Task: find which of 9 crystals of three elements has a minimum direct gap of 2.34 eV, within 0.20 eV. The minimum direct gap is calculated for one candidate at a time with HSE06@PBE in GPAW 26.7.0. Geometries were relaxed with PBEsol in a preceding step. Candidates and their known mean atomic mass:

```
candidate  structure  mean atomic mass (u)
BaCO3           Pnma                  39.5
BaHfS3          P4mm                  82.4
AuAsF4          Cmmm                  58.0
Mg2AsCl         P3m1                  39.7
Li6ICl5         Cmmm                  28.8
Y5AlN6          P31m                  46.3
CsHF2         I4/mcm                  43.0
BaHgTe2         R-3m                 148.3
In2HgTe4         I-4                 134.4
```

Earlier results for crystals of three elements indicate that those with a higher mean atomic mass mostly have a smaller minimum direct gap, and the search uses this.

The first candidate is BaHfS3, with a minimum direct gap of 1.93 eV. Too low. A candidate with a lower mean atomic mass is next, AuAsF4 (58.0 u), which gives 2.47 eV. This crystal is the one sought, and the search ends.